For NaInSe2 (R-3m), the pressure was sought at which the minimum direct gap equalled 1.302 eV to within 0.004 eV. The runs used PBEsol in VASP. The workflow allowed runs at 0, 1, 2 and 4 GPa and at no other settings.

The first run, at 0 GPa, gave 1.217 eV. The first run sat at one end of the range of settings and fell short of the target. With settings left on one side only, 2 GPa was chosen next. It gave 1.284 eV. The last step had gone the right way but not far enough, so the next run was made at 4 GPa, further on. It gave 1.300 eV. The result lay close enough to the target of 1.302 eV, so the search stopped here.